## Target band gap: candidates among crystals of space group R3 that contain oxygen

Which of 15 crystals of space group R3 that contain oxygen has a band gap of 4.00 eV, within 0.10 eV? We calculate the band gap one candidate at a time with PBE0 in VASP. All crystals entered the calculations in structures previously relaxed with PBE.

The table below lists the mean atomic mass of each candidate, which is already known:

| candidate | mean atomic mass (u) |
|---|---|
| Na3VH6O7 | 14.0 |
| KNaNb2O6 | 34.4 |
| HfZn2GeO6 | 47.8 |
| TaNbCu2O6 | 49.7 |
| ScFeBi2O6 | 61.5 |
| LaFeBi2O6 | 70.9 |
| ScAl2GaO6 | 26.5 |
| HfZnCdGeO6 | 52.5 |
| LaScAlBiO6 | 51.6 |
| Al3InO6 | 29.2 |
| LuIn3O6 | 61.5 |
| Sc2AlInO6 | 32.8 |
| LiTiSnSbO6 | 39.1 |
| LiSn2SbO6 | 46.2 |
| NaLiNbSbO6 | 34.1 |

Candidates are chosen using a trend seen in earlier results for crystals of space group R3 that contain oxygen. Those with a higher mean atomic mass mostly show a smaller band gap. Starting with ScAl2GaO6, we obtain 6.97 eV. Too high. The next choice is ScFeBi2O6, whose mean atomic mass of 61.5 u is higher, and its result is 4.08 eV. This is within the tolerance, so this crystal is the one sought.